### Setting the mean nearest-neighbour distance of MgCu2SiS4 (I-42m) by biaxial strain in the (001) plane

This search determines the biaxial strain in the (001) plane that brings the mean nearest-neighbour distance of MgCu2SiS4 (I-42m) to 2.2260 Å (tolerance 0.0005 Å). Each run is a PBEsol calculation in Quantum ESPRESSO. Runs are available only at 0, +0.75, +1.5 and +2.25 %.

We begin at 0 % and obtain 2.2162 Å. The last result is too low. Given that stretching a crystal usually moves its atoms apart, the search continues with +1.5 %. The result there is 2.2227 Å.

A linear estimate from the last two runs puts the target near +2.26 %. The closest setting available is +2.25 %, and it yields 2.2262 Å. The value falls inside the tolerance, and the search ends here.